Which thickness of a film with (100) faces gives BSbO4 (I-4) an electron affinity of 4.180 eV? We accept results within 0.040 eV. The calculations use VASP 6.6.1 with PBEsol. The choice is limited to 4.8, 7.2, 9.6 and 12 Å. A run at a setting in between is not possible.

At 4.8 Å, the first run gives 2.981 eV.

We started at an extreme setting. The value there is too low. This leaves settings on one side only. Next comes 7.2 Å, with a result of 3.944 eV.

We moved the right way but not far enough. At 9.6 Å we get 4.196 eV.

The result lies within the tolerance of the target value. We stop.

The next table gives every run from this text, from first to last.

| thickness (Å) | electron affinity (eV) |
|---|---|
| 4.8 | 2.981 |
| 7.2 | 3.944 |
| 9.6 | 4.196 |